Using PET-OMat-S in UPET, we look for the biaxial strain in the (0001) plane at which the volume per atom of Pb2TeS (R-3m) equals 31.406 Å³ to within 0.060 Å³. For this question the available settings are -1.5, 0, +1.5 and +3 %. Intermediate values cannot be run.

The first run, at 0 %, gives 31.015 Å³. The result so far is too low, and stretching a crystal usually gives it more volume. On that basis the search continues with +1.5 %, which returns 31.436 Å³. With this result inside the tolerance, the search is complete. It took two runs in total. An interpolation between the runs suggests that exactly 31.406 Å³ lies at about +1.39 %.